The goal is a static permittivity of 39, with a tolerance of 1, among 9 crystals that contain niobium. We work through them one by one with r2SCAN+D3(BJ) calculations in the unnamed code. From earlier calculations, we already know the band gap of each candidate:

```
candidate,structure,band gap (eV)
Ba2LaNbO6,C2/m,3.613
TaNbIn2O8,P2,3.962
ScNbO4,P2/c,4.008
NaNbO3,R-3,4.587
KNbO3,R-3,4.438
LiNbO3,R-3,4.419
LuNbO4,I4_1/a,4.221
KNbO3,R3m,2.660
NbBO4,I4_1/amd,3.151
```

We can lean on what is known for crystals that contain niobium. There, those with a larger band gap have mostly shown a lower static permittivity, and this guides the choice. The first candidate is LuNbO4, which gives 21. The result is below the target, so we pick a crystal with a smaller band gap, namely NbBO4 at 3.151 eV, and get 17. The rule of thumb doesn't hold for NbBO4: the result got further from the target, so other things matter besides the band gap. We're under the target, so the next candidate should have a smaller band gap. KNbO3 (R3m) has 2.660 eV, and it comes out at 39. So this crystal is the match, and the search ends after three runs.